### Finding the thickness of a film with (101) faces that gives Zr2Si (I4/mcm) a set mean nearest-neighbour distance

Using PBEsol in GPAW, we searched for the thickness of a film with (101) faces giving a mean nearest-neighbour distance of 2.710 Å for Zr2Si (I4/mcm), to within 0.002 Å. Only the settings 4.1, 6.2, 8.2 and 10.3 Å were accessible to the calculations.

At 6.2 Å, the first result was 2.703 Å. The result fell short of the target. To find the direction, a second run followed at 10.3 Å, which gave 2.714 Å. The target lay between the results at 6.2 Å and 10.3 Å, so the next run was at 8.2 Å, between them. It gave 2.709 Å. The value was within the tolerance, which ended the search.